Among 13 films with (10-10) faces, the aim is to find one with a maximum atomic spin moment of 2.545 μB, within 0.100 μB, by calculating the maximum atomic spin moment with PBEsol in GPAW 26.7.0 for one candidate after another. The table below summarises the density of states near the Fermi level of the candidates, known from earlier calculations.

```
candidate          crystal structure                    film  DOS within 0.2 eV of the Fermi level (states/eV per atom)
CoNi2O3(10-10)                 P-3m1                   5.0 Å                                                        1.1
Mn2P(10-10)                    P-62m                   5.2 Å                                                        0.8
Al2CoNiCu2(10-10)                  –  7 Å, Co at the surface                                                        0.8
FeGe(10-10)                   P6/mmm                  15.6 Å                                                        0.8
MnNiTe2(10-10)                 P-3m1                  13.9 Å                                                        0.5
MnBi(10-10)                NiAs type                   3.7 Å                                                        0.5
NiPd(10-10)                     R-3m                   5.4 Å                                                        1.7
CoPt(10-10)                     R-3m                   6.2 Å                                                        1.3
MnInCu4(10-10)                P6_3mc                   8.4 Å                                                        0.4
MnZnSe2(10-10)                 P-3m1                  13.0 Å                                                        0.3
CrFeTe2(10-10)                 P-3m1                   6.9 Å                                                        1.0
NbMnP2(10-10)                  P-3m1                  11.3 Å                                                        0.7
Co2Cu(10-10)                   P-3m1                   6.4 Å                                                        1.1
```

Since earlier results for films with (10-10) faces show a higher density of states near the Fermi level mostly going with a smaller maximum atomic spin moment, the candidates are chosen accordingly.

First comes CoPt(10-10), with a maximum atomic spin moment of 1.979 μB. The value falls short, so the choice falls on a lower density of states near the Fermi level: Co2Cu(10-10) (1.1 states/eV per atom) yields 1.808 μB. The result for Co2Cu(10-10) went the wrong way, which shows that the density of states near the Fermi level is not the only thing that counts. The search continues from here. Next, because the value is too low, comes Mn2P(10-10), whose density of states near the Fermi level of 0.8 states/eV per atom is lower. Its result is 2.590 μB. The crystal thus meets the target within the tolerance, and the search ended.